The strain along [0001] under uniaxial stress is sought at which Ga4Te3Se (P3m1) has a band gap of 1.06 eV, within 0.01 eV, using calculations with HSE06@PBE in GPAW 26.7.0. All structures used here had previously been relaxed with r2SCAN+D3(BJ). No settings other than 0, +1, +2 and +3 % were accessible to the calculations.

A first calculation at 0 % gives 0.88 eV. The first run, at the extreme end of the available settings, gives a value below the target, so only the settings on one side remain. The next is +1 %, which gives 0.97 eV.

Drawn through the last two runs, a straight line meets the target at about +2.0 %. The next run is at +2 %, the nearest setting, and gives 1.06 eV. The result meets the target of 1.06 eV within the tolerance, so the search stops here.

All runs are collected in the table below, in chronological order.

| strain (%) | band gap (eV) |
|---|---|
| 0 | 0.88 |
| 1 | 0.97 |
| 2 | 1.06 |